# Looking for the right effective hole mass among crystals of three elements

In this exercise, we search 11 crystals of three elements for one with an effective hole mass of 1.37 mₑ, to within 0.04 mₑ. Each candidate is calculated separately with r2SCAN+rVV10 in VASP.

Earlier calculations give the band gap of each candidate, listed in the table below.

| candidate | band gap (eV) |
|---|---|
| CrHg2O4 (C2/c) | 0.81 |
| SrSnO3 (P6_3mc) | 3.01 |
| TaBiC2 (P6_3mc) | 0.98 |
| TiPtS4 (P2/m) | 0.69 |
| MgPbS2 (R3m) | 1.44 |
| Ge5Sn3Se8 (P1) | 0.96 |
| ZrHfS4 (P3m1) | 1.26 |
| Al2GaAs3 (Imm2) | 1.71 |
| Sn3SeS5 (P3m1) | 1.13 |
| SnSiO4 (Cmmm) | 3.03 |
| B2PN (Pm) | 1.84 |

Earlier results for crystals of three elements show that those with a larger band gap mostly have a larger effective hole mass. We use this to guide the choice.

First we calculate Al2GaAs3 and obtain 0.22 mₑ. We need a higher result, which points to a larger band gap. SnSiO4, with 3.03 eV, gives 1.35 mₑ. This lies within the tolerance of the target, so we have found our crystal.